Target: a volume per atom of 9.457 Å³ for MgO (rock salt), within 0.006 Å³. Variable: strain along [111] under uniaxial stress. Method: rigid-ion Morse in LAMMPS. Runs are available only at -2.4, -1.6, -0.8 and 0 %.

At 0 % the result is 9.530 Å³.

The result so far is too high, and stretching a crystal usually gives it more volume. This points to -1.6 %, which gives 9.454 Å³. The target was 9.457 Å³. This result is within tolerance, and the search stops here.